Sought: a crystal among 11 sheets that contain hafnium with an ionisation energy of 5.74 eV, to within 0.04 eV. Calculations use PBE+D3(BJ) in GPAW, one candidate after another. From earlier calculations, the mean nearest-neighbour distance of every candidate is already known.

```
candidate                 form  mean nearest-neighbour distance (Å)
ZrHfSe3S          single layer                                2.609
HfSn2SeS5         single layer                                2.581
ZrHfSe4           single layer                                2.677
ZrHf2Se6          single layer                                2.673
HfSeS      parallel, S over Se                                2.587
ZrHf3Se7S             2 layers                                2.639
ZrHf2S6           single layer                                2.547
Hf2TiSnS8         single layer                                2.496
HfTeS      parallel, S over Hf                                2.665
HfSn2Se6          single layer                                2.702
HfSnSe4               2 layers                                2.687
```

Within sheets that contain hafnium, mean nearest-neighbour distance and ionisation energy mostly move in opposite directions in earlier results, with a larger mean nearest-neighbour distance giving a lower ionisation energy. This guides which candidate comes next.

The first candidate is HfSn2SeS5, and its ionisation energy comes out as 6.12 eV. Since the value is too high, ZrHf3Se7S follows, with its larger mean nearest-neighbour distance of 2.639 Å. The result is 5.54 eV. By a straight line through the last two results, the target lies at a mean nearest-neighbour distance of roughly 2.619 Å. Next is ZrHfSe3S (2.609 Å), with a result of 5.64 eV. A linear estimate puts the target near a mean nearest-neighbour distance of 2.579 Å, so HfSeS, the nearest remaining at 2.587 Å, comes next. The result is 5.72 eV. This crystal meets the target within the tolerance, which ends the search.